Our task is to find the biaxial strain in the (11-20) plane for which the minimum direct gap of NaNbO3 (R3m) comes to 3.289 eV, allowing a deviation of 0.004 eV. The calculations are done with PBE in VASP 6.6.1. The calculations can only be run at the following settings: 0, +1.2, +2.4 and +3.6 %.

The first run, at 0 %, gives 3.412 eV.

With the starting setting at one extreme and its result too high, the remaining options all lay in one direction. Following that direction, +1.2 % was run next and gave 3.338 eV.

From a linear estimate based on the last two runs, about +2.0 % should reach the target. The closest setting available is +2.4 %, giving 3.288 eV.

That is close enough to the target of 3.289 eV, and no further runs were needed. In total the search took three runs.